Runs with MACE-MPA-0 in MACE search for the strain along [100] under uniaxial stress that brings the density of NiRuSiGe (Pmn2_1) to 7.859 g/cm³, within 0.005 g/cm³. At -3, -2, -1 and 0 % a run is possible, and at no other setting.

At -3 %, the first result is 7.948 g/cm³. Because stretching a crystal usually lowers its density, a value that is too high calls for a move toward -1 %. There the result is 7.886 g/cm³.

Drawing a straight line through the last two results puts the target at about -0.1 %. The run at 0 %, the nearest setting, gives 7.857 g/cm³. That is within the tolerance of the target, so the search ends.